At which strain along [0001] under uniaxial stress does the lattice thermal conductivity at 300 K of LiAlO2 (R-3m) come to 31.21 W/(m K), within 0.40 W/(m K)? This is determined here by calculations with PBEsol, carried out in VASP 6.6.1. Runs can be performed at -4.5, -3, -1.5 and 0 %, and at no settings in between.

We start at 0 %, where the calculation yields 23.93 W/(m K). The opening run sat at one end of the available settings, and the value it produced was too low. The remaining candidates all lie on one side, so -1.5 % comes next. Its result is 26.16 W/(m K).

A straight line through the last two runs reaches the target at about -4.9 %. The nearest available setting is -4.5 %, which gives 30.97 W/(m K). This meets the target of 31.21 W/(m K) within the tolerance, so the search stops after three runs.